Finding a target density among crystals of space group Cmce

The task is to find which of 10 crystals of space group Cmce has a density of 9.18 g/cm³, within 0.70 g/cm³. We calculate the density one candidate at a time with PBE in the unnamed code. The following table gives the mean atomic mass of every candidate.

| candidate | mean atomic mass (u) |
|---|---|
| Mg | 24.30 |
| Re | 186.21 |
| Ag | 107.87 |
| O | 16.00 |
| In | 114.82 |
| ZrPb2O4 | 81.37 |
| Ta | 180.95 |
| Sb | 121.76 |
| Pt | 195.08 |
| HgH | 100.80 |

The choice draws on earlier results for crystals of space group Cmce: where the mean atomic mass is higher, the density is mostly higher as well.

Starting with ZrPb2O4, we obtain 8.37 g/cm³.

The result falls short of the target. We move to a higher mean atomic mass and take HgH (100.80 u), which yields 9.08 g/cm³.

This crystal meets the target of 9.18 g/cm³, so the search ends after two runs.